The search concerns 11 crystals of space group Cm, and the goal is a density of 5.38 g/cm³, within 0.20 g/cm³. With SevenNet-0 in SevenNet 0.13.0, the candidates are calculated one at a time.

The table below lists the mean atomic mass of each candidate, which is already known.

| candidate | mean atomic mass (u) |
|---|---|
| YSc4Al2N7 | 30.1 |
| NiPd2Sb4 | 108.4 |
| TiTa5Si3C3 | 89.4 |
| TaBi2SbO8 | 70.7 |
| Al2Cd3SiO8 | 39.1 |
| Y3ScSi6N8O6 | 28.7 |
| Al2In3BP6 | 49.6 |
| YSc4Ga2N7 | 36.2 |
| ScAlGa2O6 | 30.7 |
| MgZn2CdO4 | 41.4 |
| Zn2Cd2TeSe3 | 90.0 |

Earlier results for crystals of space group Cm show that those with a higher mean atomic mass mostly have a higher density. This trend guides the choice of candidates. For NiPd2Sb4, the first candidate, the calculation gives 8.47 g/cm³. Since the value exceeds the target, the search moves to TaBi2SbO8, whose mean atomic mass of 70.7 u is lower. Its result is 8.29 g/cm³. Being too high, the value points to a lower mean atomic mass. Accordingly, ScAlGa2O6 (30.7 u) is calculated next, giving 4.59 g/cm³. The linear estimate from the last two results is a mean atomic mass of about 39.2 u. Closest to this among those left is Al2Cd3SiO8 at 39.1 u, giving 5.59 g/cm³. According to a straight line through the two most recent results, the target corresponds to a mean atomic mass of about 37.3 u. Of the crystals not yet calculated, YSc4Ga2N7, with 36.2 u, lies nearest, and it gives 5.20 g/cm³. Since this falls within the tolerance, the search is complete and this crystal is the answer.